Candidate by candidate, PBE calculations in CP2K test 13 films with (001) faces for a density of states near the Fermi level within 0.05 states/eV per atom of 0.73 states/eV per atom. From earlier calculations, the mean nearest-neighbour distance of each candidate is known. The values are as follows.

| candidate | crystal structure | film | mean nearest-neighbour distance (Å) |
|---|---|---|---|
| NiS(001) | rock salt | 14.0 Å | 2.2328 |
| WSiGe(001) | Cmcm | 9.2 Å | 2.5551 |
| ReW2(001) | Fmmm | 19.9 Å | 2.6882 |
| Zr3CN2(001) | I4/mmm | 6.9 Å | 2.2594 |
| NbW2(001) | I4/mmm | 9.7 Å | 2.6959 |
| Pt(001) | fcc | 21.8 Å | 2.7947 |
| TiW2(001) | Fmmm | 20.0 Å | 2.7076 |
| ZrSi(001) | Cmcm | 9.4 Å | 2.5751 |
| TiTa2C3(001) | Immm | 9.4 Å | 2.1548 |
| CoPtSi2(001) | P2_1 | 9.4 Å | 2.3499 |
| Ni4Si3Ge(001) | – | 11 Å, Ge at the surface | 2.2947 |
| NbC(001) | rock salt | 13.3 Å | 2.1815 |
| TiAlSi(001) | – | 7 Å, Al at the surface | 2.5535 |

In earlier results for films with (001) faces, candidates whose mean nearest-neighbour distance is larger mostly have a density of states near the Fermi level that is higher. This guides which one the search tries. First up is NbW2(001), yielding 1.60 states/eV per atom. That is too high, so we pick a crystal with a smaller mean nearest-neighbour distance: Ni4Si3Ge(001), with 2.2947 Å. It gives 0.40 states/eV per atom. A straight line through the last two results puts the target at a mean nearest-neighbour distance of about 2.4050 Å. Of the remaining candidates, CoPtSi2(001) comes nearest with 2.3499 Å, and it gives 0.61 states/eV per atom. That is too low, so we pick a crystal with a larger mean nearest-neighbour distance: TiAlSi(001), with 2.5535 Å. It gives 0.84 states/eV per atom. Here the trail runs out. To reach 0.73 states/eV per atom, the crystal should have a mean nearest-neighbour distance between 2.3499 Å and 2.5535 Å, judging by the results so far and the rule that steers the search. None of the remaining candidates lies in that range. The nearest result comes from TiAlSi(001), which reaches 0.84 states/eV per atom.